Which of 12 crystals that contain oxygen has an electronic permittivity of 3.1 within 0.1? To answer this, the electronic permittivity was calculated candidate by candidate using PBE in VASP 6.6.1.

Values of the band gap from earlier calculations are collected below for all candidates.

| candidate | band gap (eV) |
|---|---|
| Mg4PdO6 (R-3c) | 2.0 |
| MgO (Pm-3n) | 2.9 |
| ScTaO4 (Cmmm) | 2.5 |
| CaBe3O4 (P-62c) | 3.9 |
| Si3CO8 (C2) | 5.8 |
| GeSnO4 (I-4) | 2.7 |
| KLi2AuO2 (I4mm) | 2.7 |
| MgSnO3 (cubic perovskite) | 0.8 |
| Li2PbO2 (C2/c) | 2.4 |
| CsAlSO (Imma) | 3.0 |
| SrTi2PbO6 (Pmm2) | 2.2 |
| CsLuS2O8 (C2/m) | 5.6 |

Earlier results for crystals that contain oxygen show that those with a larger band gap mostly have a lower electronic permittivity. This trend guided the choice of candidates.

First, Mg4PdO6 was calculated. The result is 5.4. The result is too high. The next candidate, CsLuS2O8, has a larger band gap (5.6 eV) and gives 2.4. Since the value falls short of the target, CaBe3O4 was taken next because of its smaller band gap of 3.9 eV. The result is 3.1. The result matches the target of 3.1 within the tolerance, so this is the crystal sought.